Here we have 12 crystals that contain oxygen, and we want the one whose density is 4.3 g/cm³, within 0.2 g/cm³. We'll compute density candidate by candidate with PBEsol in SIESTA 5.4.2. We start from the mean atomic mass of each candidate, which is already known:

| candidate | structure | mean atomic mass (u) |
|---|---|---|
| PbBiO3 | cubic perovskite | 92.8 |
| CsSbO3 | cubic perovskite | 60.5 |
| HfTiO4 | P2_1/m | 48.4 |
| Ba3Y2O6 | I4/mmm | 62.3 |
| Na2SO | P31m | 23.5 |
| Cs2NiO2 | I4/mmm | 71.3 |
| BaTiO3 | cubic perovskite | 46.6 |
| NbSbO4 | Cmmm | 46.4 |
| ScAlO3 | R-3c | 24.0 |
| Cs2CuO2 | I4/mmm | 72.3 |
| HfSn2Pb3O9 | Cmmm | 78.8 |
| NbAlPb2O6 | P4/mmm | 63.0 |

Here's a helpful pattern: among crystals that contain oxygen, the mean atomic mass and the density tend to rise together. A higher mean atomic mass mostly means a higher density. Starting with HfSn2Pb3O9, the result is 9.4 g/cm³. Since the result is above the target, we pick ScAlO3 with its lower mean atomic mass of 24.0 u. That gives 4.2 g/cm³. That's within the tolerance of the target, so we have found our crystal.